The question was at which share of In replaced by Al the lattice parameter a of GaIn5Se6 (single layer) comes to 6.8523 Å, within 0.0200 Å. I answered it by calculations with MACE-MPA-0+D3(BJ) in MACE 0.3.16. Please keep in mind that the runs are restricted to 0, 20, 60, 80 and 100 %.

A first run at 0 % gave a value of 6.9302 Å. With the extreme setting of the first run giving too high a result, every remaining candidate lay on a single side of it. Of these, 60 % was tried next, and the calculation returned 6.6638 Å.

A linear estimate based on the last two runs gives about 18 %, so I took the nearest available setting, 20 %. It gave 6.8639 Å. As this is within the tolerance, no further runs were needed. The search took three runs in total.